To find where the mean nearest-neighbour distance of GaInSe2 (P-3m1) equals 2.5625 Å within 0.0020 Å, we vary the biaxial strain in the (0001) plane and calculate each setting with PBE+D3(BJ) in VASP. We compute this quantity only at -2.4, -1.2, 0, +1.2 and +2.4 %.

The first run, at 0 %, gives 2.5717 Å. The value so far is too high. Since stretching a crystal usually moves its atoms apart, the next run uses −2.4 %, which gives 2.5500 Å. Drawing a straight line through the two latest results places the target at about −1.0 %. At the nearest setting, −1.2 %, we find 2.5614 Å. The result meets the tolerance, and no further runs are needed.

The runs appear below in the sequence in which we performed them.

```
strain (%),mean nearest-neighbour distance (Å)
0,2.5717
-2.4,2.5500
-1.2,2.5614
```